The search described below seeks the biaxial strain in the (100) plane at which Ta2NbWMo2 (Cmm2) has a density of 13.678 g/cm³, within 0.020 g/cm³, with every run done with r2SCAN in the unnamed plane-wave code. Runs are available at -1, -0.5, 0, +0.5 and +1 % and at no other settings, which means the setting in question can only be one of these.

At 0 %, the first value obtained is 13.754 g/cm³. It is known that stretching a crystal usually lowers its density. With the current value too high, this pointed the search toward +0.5 %, and the run there gave 13.675 g/cm³. The result is within the tolerance of the target, which concludes the search. By interpolation between the runs, exactly 13.678 g/cm³ would fall at about +0.481 %.